**Notes on pressure and the target lattice parameter a of Al3Cu2Pt (Fmm2)**

Question: at which pressure does the lattice parameter a of Al3Cu2Pt (Fmm2) reach 4.6109 Å, within 0.0030 Å? Calculations with r2SCAN in VASP are used to find out. The available settings are 0, 1.5, 3 and 4.5 GPa, and no others can be run.

Starting at 0 GPa, the calculation gives 4.6469 Å.

Current value too high. As pressure usually shortens the lattice parameters, 3 GPa is the setting to try now. It gives 4.6170 Å.

The step helped but fell short. Next is 4.5 GPa, with 4.6032 Å.

Neighbouring settings 3 GPa and 4.5 GPa bracket 4.6109 Å, and neither result is within the tolerance. So no setting is found. 3 GPa comes closest with 4.6170 Å. Interpolating linearly gives about 3.7 GPa for the target.

Each run from the steps above appears here in sequence.

```json
[
  {"pressure (GPa)": 0, "a (Å)": 4.6469},
  {"pressure (GPa)": 3, "a (Å)": 4.6170},
  {"pressure (GPa)": 4.5, "a (Å)": 4.6032}
]
```